Calculations with PET-MAD-S 1.6 in UPET are made, candidate by candidate, to find which of 15 crystals that contain magnesium reaches an elastic constant C12 of 133 GPa within 4 GPa. The table below lists the mean nearest-neighbour distance of each candidate, taken from earlier calculations.

```
candidate   structure  mean nearest-neighbour distance (Å)
LiMgC12        P6/mmm                                1.571
Ba2MgF6         P-3m1                                2.343
Mg2InAgSe4      I-42m                                2.589
K6MgTe4        P6_3mc                                3.195
Mg4Sb2O9        P-3c1                                1.994
KMg2GaS4        I-42m                                2.422
Mg2AsBr           R3m                                2.549
Mg2AsI            R3m                                2.603
Li2MgGe2Sn        R3m                                2.670
Mg2AlPd         F-43m                                2.776
Mg5TeS4           R3m                                2.477
MgIn2O4        spinel                                2.072
MgCdPb2O6          R3                                2.132
MgZrInIr        F-43m                                2.862
MgNi        CsCl type                                2.606
```

The choice is guided by earlier results for crystals that contain magnesium, in which a larger mean nearest-neighbour distance mostly came with a lower elastic constant C12.

A value of 42 GPa is calculated for the first candidate, KMg2GaS4. With the result too low, Mg4Sb2O9 is calculated next, as its mean nearest-neighbour distance of 1.994 Å is smaller. The value obtained is 105 GPa. As the last value lies below the target, LiMgC12, with a smaller mean nearest-neighbour distance of 1.571 Å, follows. It yields 134 GPa. This crystal is therefore the one sought, and the search ends after three runs.